Search over biaxial strain in the (10-10) plane for a wanted minimum direct gap of ScInN2 (R-3m)

For ScInN2 (R-3m), the biaxial strain in the (10-10) plane was sought at which the minimum direct gap equals 2.034 eV, within 0.020 eV. The answer was obtained from PBE calculations in Quantum ESPRESSO 7.5. Calculations are restricted to the settings -2, -1, 0, +1 and +2 %, and no others can be run.

The first run, at 0 %, gave 2.364 eV. Too high a value was obtained, and one run does not show which way to go. A second run at +1 % gave 2.201 eV. A linear estimate from the last two runs puts the target at about +2.0 %, so the nearest setting available, +2 %, was used next. It gave 2.025 eV. The tolerance is met by this value, so the search was concluded.